The task: find, among 13 crystals of space group P4/mmm, a crystal whose mean nearest-neighbour distance comes within 0.0300 Å of 2.7435 Å. VASP computes one candidate after the other with OFR2.

For each candidate, the table lists the mean atomic mass, which is known beforehand.

```
candidate,mean atomic mass (u)
InAuPd2,131.16
CoPt,127.01
TiAl5Rh,40.81
AuPdSn4,129.71
WMo,139.90
MnFe2Co,56.39
Cd3BN3,55.72
TiAl5Co,34.53
LaLuAl2O6,46.38
Pb2SeS,131.36
TiAl5Ir,53.57
CsMg4As2P,51.37
CdPt,153.75
```

Earlier results for crystals of space group P4/mmm show that those with a higher mean atomic mass mostly have a larger mean nearest-neighbour distance as well. This trend guides the choice of candidates.

The first candidate is TiAl5Co, and its mean nearest-neighbour distance comes out at 2.5070 Å. The result falls short. The next candidate, MnFe2Co, has a higher mean atomic mass of 56.39 u and yields 2.4246 Å. The value for MnFe2Co moves the wrong way. Other factors besides the mean atomic mass are at work, so we keep searching. To raise the value, we try CoPt, with a mean atomic mass of 127.01 u, which is higher. It returns 2.6335 Å. Too low. We turn to WMo, whose mean atomic mass is higher at 139.90 u, and obtain 2.7248 Å. The result meets the target of 2.7435 Å, so this crystal is the answer.